Which of 11 zinc-doped crystals has a change in volume per atom of -0.368 %, within 0.070 %, was determined by calculating the change in volume per atom of the candidates one by one with r2SCAN+D4 in the unnamed plane-wave code. The distance to the site's neighbours of each candidate, as known from earlier calculations, is listed in the following table.

| candidate | crystal structure | defect | mean distance to neighbours (Å) |
|---|---|---|---|
| LiAuS | Fddd | Zn-doped, cell of 24 atoms | 2.3710 |
| RbAu | CsCl type | Zn-doped, cell of 32 atoms | 3.6548 |
| Th2Ga | I4/mcm | Zn-doped, cell of 24 atoms | 3.1244 |
| AlGaBAs3 | P3m1 | Zn-doped, cell of 54 atoms | 2.3754 |
| AlAgO2 | R-3m | Zn-doped, cell of 28 atoms | 2.0551 |
| GaAg3 | Cu3Au type | Zn-doped, cell of 32 atoms | 2.8548 |
| LaAlO3 | R-3c | Zn-doped, cell of 70 atoms | 1.9969 |
| BaCu2O2 | I4_1/amd | Zn-doped, cell of 30 atoms | 1.9017 |
| AlAg2BS4 | I-4 | Zn-doped, cell of 40 atoms | 2.2841 |
| InAs | Imm2 | Zn-doped, +2.25% biaxial strain in the (110) plane, cell of 32 atoms | 2.5255 |
| Ga7As3P4 | R3 | Zn-doped, cell of 28 atoms | 2.3792 |

Earlier results for zinc-doped crystals show that those with a larger distance to the site's neighbours mostly have a smaller change in volume per atom. This trend was used to guide the choice of candidates.

Initially, Zn-doped AlAg2BS4 was calculated, and its change in volume per atom was found to be 2.504 %. Since the value exceeded the target, Zn-doped Th2Ga, with a larger distance to the site's neighbours of 3.1244 Å, was calculated next, yielding -0.424 %. Agreement within the tolerance was thereby obtained, and the search among the crystals was ended after two runs.